A value of the biaxial strain in the (111) plane is sought for which NiSi2 (fluorite) has an in-plane stress of 3.427 GPa, within 0.500 GPa. The in-plane stress is calculated with PBE using VASP. The available settings are restricted to -2, -1, +1 and +2 %.

At +1 %, a value of 2.342 GPa is obtained.

A value that is too low has been obtained up to this point. Given that more stretching needs more tensile stress, the next run is made at +2 %. The result is 4.703 GPa.

No available setting gives a result within the tolerance. The target of 3.427 GPa lies between the results for +1 % and +2 %, which are neighbouring settings, but neither result is close enough. The closest is obtained at +1 %, with 2.342 GPa. A straight line between the two results reaches the target at about +1.5 %.